Target: a formation energy of -0.75 eV/atom, within 0.08 eV/atom. Candidates: 10 crystals that contain barium. Method: PBEsol in VASP, one calculation per candidate.

For every candidate, earlier calculations provide the volume per atom, listed below.

| candidate | structure | volume per atom (Å³) |
|---|---|---|
| Ba2SrTeO6 | R-3 | 15.715 |
| K2BaGeO4 | I-4 | 19.925 |
| BaSr3Br2N2 | Pm | 24.977 |
| BaZr2PbO6 | I4mm | 14.616 |
| Ba2GeTe3 | P-3m1 | 36.122 |
| BaTaS3 | P6_3/mmc | 22.649 |
| BaCoPdAs2 | I-4m2 | 20.512 |
| Ba2NbBiO6 | P4/mmm | 15.653 |
| Ba2ZnBi2 | Ibam | 36.360 |
| BaZn2F6 | P-3m1 | 13.692 |

Earlier results for crystals that contain barium show that those with a larger volume per atom mostly have a higher formation energy, which helps guide the choice. The first candidate is K2BaGeO4, with a formation energy of -2.04 eV/atom. Since the value falls short, we turn to Ba2GeTe3, with a larger volume per atom of 36.122 Å³. The result is -1.14 eV/atom. Below target. Next is Ba2ZnBi2, chosen for its larger volume per atom (36.360 Å³), and it gives -0.78 eV/atom. That is a match, which ends the search after three runs.